# Determination of the biaxial strain in the (001) plane at which ScAlN2 (P4/mmm) attains a specified volume per atom

Calculations with PBEsol in VASP are used to establish the biaxial strain in the (001) plane that gives ScAlN2 (P4/mmm) a volume per atom of 10.436 Å³, to within 0.020 Å³. Only the settings 0, +1.2, +2.4 and +3.6 % can be used for runs.

The initial run is carried out at +1.2 % and gives 10.110 Å³. A value that is too low has been obtained up to this point. Given that stretching a crystal usually gives it more volume, the next run is made at +3.6 %. The result is 10.446 Å³. Agreement with the target within the tolerance is reached, and the search is closed, two runs having been made.